## Dependence of the Fermi velocity of Pt2Si (I4/mmm) on pressure, with a search for a set value

This section determines the pressure at which the Fermi velocity of Pt2Si (I4/mmm) reaches 10.567 ×10⁵ m/s, within 0.007 ×10⁵ m/s. The answer is obtained from PBEsol calculations in GPAW 26.7.0. The available runs are restricted to the settings 0, 2, 4, 6 and 8 GPa.

The first run, at 0 GPa, gives 10.619 ×10⁵ m/s. Because the initial run was made at the extreme setting and its value was too high, the search could continue in one direction only. At 2 GPa the value is 10.599 ×10⁵ m/s. A straight line through the last two runs reaches the target at about 5.2 GPa. The nearest available setting is 6 GPa, which gives 10.527 ×10⁵ m/s. Drawing a straight line through the two most recent results gives about 3.8 GPa for the target. The run at 4 GPa, the nearest available setting, gives 10.569 ×10⁵ m/s. With this result the target of 10.567 ×10⁵ m/s is met within the tolerance, and the search ends.